Tuning the density of FeNiPdPt (Pmmm) by biaxial strain in the (001) plane

Question: at which biaxial strain in the (001) plane does the density of FeNiPdPt (Pmmm) come to 12.451 g/cm³, within 0.010 g/cm³? I answer it with PBE calculations in VASP. My choice is limited to 0, +1, +2 and +3 %.

I begin with 0 % and get 12.652 g/cm³.

So far the result is too high. I know that stretching a crystal usually lowers its density. That points to +2 %, and there I got 12.446 g/cm³.

That is within the tolerance, so I stop here.